For B2PN (P3m1), I want the biaxial strain in the (0001) plane that puts the minimum direct gap at 0.915 eV, within 0.002 eV. The runs use PBE in GPAW. I could only run the calculations at -0.75, 0, +0.75 and +1.5 %.

Starting at +1.5 %, I get 0.830 eV. The first run uses the setting at one end of the range and gives a value that is too low. Only settings on one side remain, so 0 % comes next. It gives 0.908 eV. The last step went the right way but not far enough, so I go on to -0.75 %. It gives 0.919 eV. No setting meets the tolerance. The target of 0.915 eV lies between the results for -0.75 % and 0 %, which are neighbours, but neither is close enough. The closest is -0.75 % with 0.919 eV, and a straight line between the two results reaches the target at about -0.48 %.